Sought: one of 12 crystals that contain aluminium with a density of 3.4 g/cm³, within 0.1 g/cm³. Candidates are calculated one at a time with PBE+D3 in CP2K 2026.2. The candidates and their known mean atomic mass are as follows.

| candidate | mean atomic mass (u) |
|---|---|
| AlGaInSb3 (P3m1) | 96.1 |
| AlGaIn2Se6 (P-6m2) | 80.0 |
| AlAgTe2 (Amm2) | 97.5 |
| Al7InSb4As2P2 (Cm) | 62.7 |
| AlIn3SbP3 (R3m) | 73.3 |
| AlGaSbAs (R3m) | 73.3 |
| Al5GaAsPN4 (P3) | 30.5 |
| AlInP2 (P3m1) | 50.9 |
| GaAlP2 (R3m) | 39.7 |
| AlBAsN (P-6m2) | 31.7 |
| AlCuTe2 (Amm2) | 86.4 |
| InAlSb2 (P3m1) | 96.3 |

Earlier results for crystals that contain aluminium show that a higher mean atomic mass mostly goes with a higher density. This guides the choice of candidates.

The first candidate is AlAgTe2, with a density of 6.0 g/cm³.

Too high. Next is a crystal with a lower mean atomic mass: AlBAsN, at 31.7 u. It gives 3.3 g/cm³.

This meets the target within the tolerance, so the search ends here with this crystal.